This search aims to find the strain along [001] under uniaxial stress at which Na2SeO4 (Fddd) attains a volume per atom of 14.78 Å³, to within 0.01 Å³, using PBE calculations in VASP. Runs were possible at 0, +0.8, +1.6 and +2.4 % and at no other settings, which limits the question to these points.

The first run, at 0 %, gives 14.65 Å³. The value so far was too low. Because stretching a crystal usually gives it more volume, the next run used +0.8 %, which gave 14.71 Å³. Drawing a straight line through the last two results places the target near +1.73 %. The run at +1.6 %, the nearest possible setting, gives 14.78 Å³. This lies within the tolerance, so the search ends here.